### Search among films with (11-20) faces for a given ionisation energy

An ionisation energy of 4.696 eV, with a tolerance of 0.060 eV, is to be found among 12 films with (11-20) faces. Each candidate is calculated separately with PBEsol in SIESTA.

For each candidate, mean nearest-neighbour distance is already known from earlier calculations and is listed here:

| candidate | crystal structure | film | mean nearest-neighbour distance (Å) |
|---|---|---|---|
| ZnCdO2(11-20) | R3m | 6.9 Å | 1.971 |
| MgCdS2(11-20) | P3m1 | 8.2 Å | 2.436 |
| CsNaF2(11-20) | R-3m | 3.8 Å | 2.322 |
| InCuSeS(11-20) | P3m1 | 8.0 Å | 2.390 |
| CsAsF6(11-20) | R-3 | 3.7 Å | 1.949 |
| InCuO2(11-20) | P3m1 | 3.5 Å | 1.960 |
| SrCaAl4Si4(11-20) | – | 8 Å, Sr at the surface | 2.591 |
| Ga2PN(11-20) | P3m1 | 5.3 Å | 2.020 |
| InAlSb2(11-20) | P3m1 | 6.7 Å | 2.715 |
| GaInSbAs(11-20) | R3m | 6.6 Å | 2.593 |
| Ga2InSbAs2(11-20) | P3m1 | 4.3 Å | 2.505 |
| InCuTeS(11-20) | R3m | 6.3 Å | 2.414 |

For films with (11-20) faces, earlier results show that a larger mean nearest-neighbour distance mostly goes with a lower ionisation energy. This was used to guide the choice. For InCuO2(11-20), taken as the first candidate, 4.995 eV is obtained. The value is too high. A candidate with a larger mean nearest-neighbour distance, Ga2PN(11-20) at 2.020 Å, was calculated next and yields 5.336 eV. Contrary to the rule of thumb, Ga2PN(11-20) moved the result away from the target. Mean nearest-neighbour distance alone does not decide the outcome, and the search goes on. As the result is above the target, CsNaF2(11-20) was chosen next for its larger mean nearest-neighbour distance (2.322 Å). This gives 5.527 eV. Against expectation from mean nearest-neighbour distance, the result for CsNaF2(11-20) is further off. Thus mean nearest-neighbour distance is not all that counts, and the search proceeds. As the result is above the target, Ga2InSbAs2(11-20) was chosen next for its larger mean nearest-neighbour distance (2.505 Å). This gives 5.039 eV. From a straight line through the two most recent results, a mean nearest-neighbour distance of about 2.634 Å is expected to meet the target. GaInSbAs(11-20), with 2.593 Å, is nearest among those left and yields 4.707 eV. With the target of 4.696 eV matched within tolerance, the search ends at this crystal after five runs.